Problem: at which biaxial strain in the (11-20) plane does the volume per atom of Zn2Cd3Se5 (R3m) reach 26.10 Å³, within 0.02 Å³? We answer this with PBEsol calculations in VASP. Calculations are available only at the following settings: 0, +0.5, +1 and +1.5 %.

At 0 %, the first result is 25.84 Å³. Recall that stretching a crystal usually gives it more volume. The value so far being too low, the next run takes +0.5 %, and the result is 25.97 Å³.

Next, a straight line through the two latest points suggests about +1.00 %. The nearest available choice, +1 %, yields 26.11 Å³. Since this result is within the tolerance of the target, no further run is needed.